This search covers 14 silver-doped crystals. The target is a change in volume per atom of 2.3 %, within 0.1 %, and each candidate gets its own EAM run in LAMMPS.

The table lists the distance to the site's neighbours of each candidate from earlier calculations.

| candidate | crystal structure | defect | mean distance to neighbours (Å) |
|---|---|---|---|
| FeCoNiPt | Pmmm | Ag-doped, cell of 32 atoms | 2.6393 |
| Au | bcc | Ag-doped, cell of 32 atoms | 2.8426 |
| Pt | fcc | Ag-doped, cell of 27 atoms | 2.7850 |
| FePd3 | Cu3Au type | Ag-doped, cell of 32 atoms | 2.7312 |
| FeNi4 | I4/m | Ag-doped, cell of 30 atoms | 2.5789 |
| Mg | hcp | Ag-doped, cell of 36 atoms | 3.1442 |
| Mg7Ti | P-6m2 | Ag-doped, cell of 24 atoms | 3.0859 |
| TaWMo2 | Heusler | Ag-doped, cell of 32 atoms | 2.7907 |
| Co | fcc | Ag-doped, cell of 27 atoms | 2.5740 |
| W | bcc | Ag-doped, cell of 32 atoms | 2.7610 |
| Ni5Pd | C2/m | Ag-doped, cell of 36 atoms | 2.6270 |
| ZrNi2 | cubic Laves | Ag-doped, cell of 24 atoms | 2.5165 |
| Al4CuPt3 | R3 | Ag-doped, cell of 32 atoms | 2.6873 |
| Cu3Pd | Cu3Au type | Ag-doped, cell of 32 atoms | 2.6505 |

Earlier results show a trend for silver-doped crystals. A larger distance to the site's neighbours usually comes with a smaller change in volume per atom. We choose candidates with this in mind.

We calculate Ag-doped Ni5Pd first and get 1.8 %.

Below target. Ag-doped Co has a smaller distance to the site's neighbours, 2.5740 Å, and gives 2.4 %.

This crystal fits, and the search is done after two runs.